At which biaxial strain in the (10-10) plane does the density of KNbO3 (R3m) reach 4.565 g/cm³, within 0.010 g/cm³? Calculations with PBEsol in VASP answer the question. Calculations are available only at -2, -1, 0, +1 and +2 %.

The first run, at +2 %, gives 4.537 g/cm³. So far the value is too low. It is known that stretching a crystal usually lowers its density, and this points to +1 % as the next setting. The calculation there gives 4.604 g/cm³. Since +1 % and +2 % are neighbouring settings whose results bracket the target of 4.565 g/cm³, and neither is within the tolerance, no setting fits. The best available is +2 %, giving 4.537 g/cm³. Joining the two results by a straight line suggests about +1.6 %.